### Finding the thickness of a film with (110) faces that gives InAs (zinc blende) the wanted minimum direct gap

This memo describes a search for the thickness of a film with (110) faces at which InAs (zinc blende) has a minimum direct gap of 0.872 eV, within 0.060 eV. Each run is a calculation with PBE+D3(BJ) in VASP. Structural relaxation was done in advance with PBEsol, and these calculations start from the relaxed structures. Runs are possible at 4.3, 8.6, 12.9 and 17.2 Å and at no other setting.

A first run at 17.2 Å gives 0.447 eV. The starting setting sat at the edge of what is available, and the value it produced is too low. That leaves only settings on one side. Running 12.9 Å next gives 0.602 eV.

The last step went the right way but not far enough, so the next run is at 8.6 Å, further on. It gives 0.875 eV. That result is close enough to 0.872 eV, and the search stops.